Goal: among 10 crystals of space group C2/m that contain selenium, find one with a minimum direct gap of 0.51 eV (tolerance 0.01 eV). Each candidate is calculated separately in GPAW 26.7.0 at the LDA level. Before these calculations, all structures had been relaxed using r2SCAN. The mean atomic mass, already known, is listed for each candidate:

| candidate | mean atomic mass (u) |
|---|---|
| Pb6Te3Se2S | 151.3 |
| Pb4TeSe2S | 143.3 |
| Pb2SeS | 131.4 |
| KHgSe | 106.2 |
| Pb10SeS9 | 122.0 |
| Pb3Te2Se | 159.3 |
| Ge6Te3Se2S | 84.0 |
| Ge3Te2Se | 92.0 |
| Pb2TeSe | 155.2 |
| Pb4SeS3 | 125.5 |

Choice of candidate uses a trend from earlier results: among crystals of space group C2/m that contain selenium, those with a higher mean atomic mass mostly have a larger minimum direct gap.

For Pb6Te3Se2S, taken first, the minimum direct gap is 0.47 eV. The result lies below the target. The next candidate therefore has a higher mean atomic mass: Pb3Te2Se, at 159.3 u, which gives 0.51 eV. Close enough to 0.51 eV, so this crystal is the answer. Stopped after two runs.